Which of 16 crystals of four elements has a mean nearest-neighbour distance of 2.2775 Å, within 0.0300 Å? To answer this, the mean nearest-neighbour distance is calculated for one candidate at a time with PBE in the unnamed code.

For all candidates, the mean atomic mass is known already, as listed here.

```
candidate    structure  mean atomic mass (u)
Ba2YNbO6         Fm-3m                  55.2
Sr2RuPbO6         I4/m                  58.0
TiSnPb2O6       P4/mmm                  67.7
Cd3Hg3Se5S        P3m1                 113.8
LaMnBiAs        I4/mmm                 119.4
FeCu2GeS4        I-42m                  48.0
Co3Rh3WMo        P-4m2                  95.7
LaDyRu6C4       P6/mmm                  79.7
LiTi4CuAg2        P4mm                  59.7
Sc2Ga2InN5          Cm                  41.4
AlGa4Sb3As2         Cm                  82.1
Ca2ZrTiO6         Pmm2                  31.5
Cs4PtRhF12       P-3m1                  58.8
PdPtRu3Si5        P4mm                  74.5
AlInCuO4           R3m                  38.5
FeNi4Ir2Ge      P4/mmm                  93.5
```

Earlier results for crystals of four elements show that those with a higher mean atomic mass mostly have a larger mean nearest-neighbour distance, and this guides the choice.

The first candidate is FeNi4Ir2Ge, with a calculated mean nearest-neighbour distance of 2.5388 Å. This is too high, so a crystal with a lower mean atomic mass comes next: PdPtRu3Si5, whose mean atomic mass is 74.5 u. It gives 2.5692 Å. Contrary to the rule of thumb, PdPtRu3Si5 gives a value further from the target, which shows that the mean atomic mass is not the only factor. Further candidates are calculated. Because the last result is too high, FeCu2GeS4 is chosen next for its lower mean atomic mass, 48.0 u. It yields 2.2997 Å. The result matches the target of 2.2775 Å within the tolerance, so this is the crystal that was looked for.